For 10 crystals of space group I4/mmm, the net spin moment per atom is calculated successively with PBE in SIESTA until one is found with a value of 0.271 μB, within 0.060 μB. Previous calculations have established the density of states near the Fermi level of each candidate, and these values are summarized in the table.

| candidate | DOS within 0.2 eV of the Fermi level (states/eV per atom) |
|---|---|
| Ni | 1.48 |
| La2NiO4 | 0.42 |
| CaMnSb2 | 0.64 |
| TiAl2Ni | 1.00 |
| Fe2CoPd | 0.94 |
| Sr2RuO4 | 0.52 |
| Mg2CrO4 | 0.44 |
| MnFe3Ni4 | 0.86 |
| InCo2Ni | 1.38 |
| CoCu2 | 0.80 |

Earlier results for crystals of space group I4/mmm show that those with a higher density of states near the Fermi level mostly have a larger net spin moment per atom, and this tendency guides the choice of candidates.

The initial candidate, Ni, gives a value of 0.617 μB.

Because this value is above the target, the next calculation concerns InCo2Ni, whose density of states near the Fermi level is lower, at 1.38 states/eV per atom. It returns 0.835 μB.

The result for InCo2Ni moved away from the target, contrary to the rule of thumb, which shows that the density of states near the Fermi level does not determine the outcome alone. The search continues nonetheless. Since the value exceeds the target, the search turns to a crystal with a lower density of states near the Fermi level, namely Fe2CoPd (0.94 states/eV per atom). The result is 1.888 μB.

Against the expectation from the rule of thumb, Fe2CoPd gives a value further from the target. The density of states near the Fermi level is therefore not the sole factor, and the search proceeds. As the result is too high, Mg2CrO4 is chosen next, its density of states near the Fermi level of 0.44 states/eV per atom being lower. It produces 0.285 μB.

The value lies within the tolerance of the target, and the crystal sought has been identified after four runs.